**A target minimum direct gap among crystals that contain aluminium**

Which of 9 crystals that contain aluminium has a minimum direct gap of 5.97 eV, within 0.20 eV? We calculated the minimum direct gap one candidate at a time with HSE06@PBE in GPAW. Each structure was first relaxed with PBEsol, and these calculations started from the result.

The table gives the known mean atomic mass of every candidate.

```
candidate           mean atomic mass (u)
AlBBiAs (R3m)                       80.4
LaYAl2O6 (Imm2)                     37.8
YAlO3 (R-3c)                        32.8
AlGa2InP4 (Cm)                      50.6
BaHfAl2O6 (P2_1/m)                  46.6
Al2GaB3N6 (Cm)                      20.0
Al3InSb4 (P-43m)                    85.4
Al2BSb3 (I-4m2)                     71.7
AlGaIn2O6 (P-6m2)                   42.2
```

The choice is guided by earlier results for crystals that contain aluminium, in which a higher mean atomic mass mostly came with a smaller minimum direct gap.

Starting with YAlO3, we obtain 7.08 eV.

Since the result is too high, we chose AlGaIn2O6, whose mean atomic mass is higher at 42.2 u, and obtained 3.81 eV.

Joining the last two results by a straight line suggests a mean atomic mass of roughly 36.0 u. The closest remaining candidate is LaYAl2O6, at 37.8 u, which yields 6.09 eV.

The result falls within the tolerance, so this is the crystal the search was looking for.